Calculations with PBE in VASP are used to track down the thickness of a film with (11-20) faces at which the density of states near the Fermi level of Ti (P6/mmm) comes to 1.431 states/eV per atom, allowing a margin of 0.040 states/eV per atom. The geometry of each crystal came from an earlier relaxation with PBEsol, a method other than the one used for the values here. Because runs can only be performed at 4.5, 6.8, 9 and 11.3 Å, the question comes down to choosing among these settings.

The search begins at 4.5 Å, where the result is 2.245 states/eV per atom.
The search began at the edge of the range, where the result turned out too high. That narrowed the options to settings on one side only, and the following run, with 9 Å, gives 1.519 states/eV per atom.
That moved in the right direction without quite getting there, and a run further on at 11.3 Å gives 1.421 states/eV per atom.
The result sits close enough to the target to count as a hit, and the search finishes after three runs.